The question to be answered is at which biaxial strain in the (0001) plane the mean nearest-neighbour distance of ZnS (P6_3mc) reaches 2.3203 Å, within 0.0010 Å. It is answered by calculations with PBEsol in VASP. The settings at which a calculation may be performed are restricted to -1.6, -0.8, 0, +0.8 and +1.6 %.

At -1.6 %, the calculation yields 2.3013 Å.

The next setting is fixed by the observation that stretching a crystal usually moves its atoms apart. As the present value is too low, the run is made at -0.8 %. It gives 2.3105 Å.

The linear estimate from the last two runs is about +0.05 %. Since 0 % is the nearest available setting, it is chosen, and it gives 2.3200 Å.

The result agrees with the target within the tolerance, so the search is stopped after three runs.